We search 11 crystals that contain magnesium for a shear modulus of 13.2 GPa, allowing 1.0 GPa either way. One candidate at a time, the shear modulus is calculated with PET-OMat-S+D3(BJ) in UPET.

Earlier calculations provide the volume per atom of every candidate, as listed here.

```
candidate           volume per atom (Å³)
Mg3PbSe4 (P-43m)                   28.98
Mg2Cd2HgTe5 (C2)                   34.05
Mg3Zn3Te5Se (P31m)                 29.51
MgCdI4 (C2/m)                      34.70
Ca2Mg4Se3S3 (P2/m)                 20.24
MgO (wurtzite)                     11.87
MgAlSbTe (R3m)                     30.95
MgPbP2 (I-42d)                     26.07
MgCdPb2P4 (I-4)                    26.38
MgCl2 (R-3m)                       22.05
MgSn2I3Br3 (P31m)                  34.61
```

For crystals that contain magnesium, earlier results point to an opposite trend: a larger volume per atom mostly means a lower shear modulus. That trend guides our choice. Starting with MgCdI4, we find a shear modulus of 9.4 GPa. The value lies below the target, so we turn to Mg2Cd2HgTe5, whose volume per atom of 34.05 Å³ is smaller. It comes out at 10.7 GPa. That is too low, so next we take a crystal with a smaller volume per atom: MgAlSbTe, whose volume per atom is 30.95 Å³. It gives 18.1 GPa. At this point the search has run out of candidates. Based on what we have computed and on the rule we followed, a crystal with a volume per atom between 30.95 Å³ and 34.05 Å³ is what we need, yet no untried candidate has one. Of everything computed in three runs, Mg2Cd2HgTe5 came closest with 10.7 GPa.